# A target density among crystals that contain iron

The target is a density of 15.99 g/cm³, within 0.40 g/cm³, and the candidates are 11 crystals that contain iron. Calculations with PBEsol in the unnamed plane-wave code are run for one of them at a time.

For every candidate we already have the mean atomic mass, and the table gives it.

```
candidate           mean atomic mass (u)
FeSn (CsCl type)                    87.3
Mg3Fe3As4 (P-43m)                   54.0
GaFeCo2 (Heusler)                   60.9
Fe3Ni5PdPt3 (Pmmm)                  96.1
Fe3Co5Pt8 (Amm2)                   126.4
MnFe2 (P-3m1)                       55.5
MnFeNi3Pd3 (Pmmm)                   75.8
Fe2Co3Pt3 (P-4m2)                  109.2
Fe3CoNi3 (Imm2)                     57.5
KFeF3 (I4/mcm)                      30.4
FeCo2NiB2 (Cm)                      42.3
```

We are guided by earlier results for crystals that contain iron, in which those with a higher mean atomic mass mostly show a higher density.

1. Our first choice is MnFe2. The result is 8.63 g/cm³.
2. The result falls short of the target. Next comes Fe2Co3Pt3, with a higher mean atomic mass of 109.2 u, and it gives 14.41 g/cm³.
3. A straight line through the last two results puts the target at a mean atomic mass of about 123.9 u. Of the remaining candidates, Fe3Co5Pt8 comes nearest (126.4 u), and it gives 15.99 g/cm³.

So this is the crystal in question, and no further candidates need to be checked.